The question is at which share of Ge replaced by C the lattice parameter b of Si4Ge5Sn (Cm) reaches 3.960 Å, within 0.040 Å. This can be answered with calculations using optB88-vdW in CP2K. The set of settings is fixed at 0, 20, 60, 80 and 100 %, and runs outside that set are not possible.

I started at 100 %, which gives 3.187 Å. The first run used a setting at one end of the range, and its value came out too low. That leaves only the settings on one side, so the next run uses 80 %. It gives 3.285 Å. The change was in the right direction, only too small. Continuing to 60 % gives 3.482 Å.

A linear estimate based on the last two runs suggests 11 %. The closest setting is 20 %, and the calculation there gives 3.876 Å. Still short of the target, though moving the right way, so I continued to 0 %, which gives 4.056 Å. Between the neighbouring settings 0 % and 20 % the result passes through 3.960 Å, but neither run lands within tolerance, so no setting qualifies. The nearest is 20 %, giving 3.876 Å. A linear estimate between the two places the target near 11 %.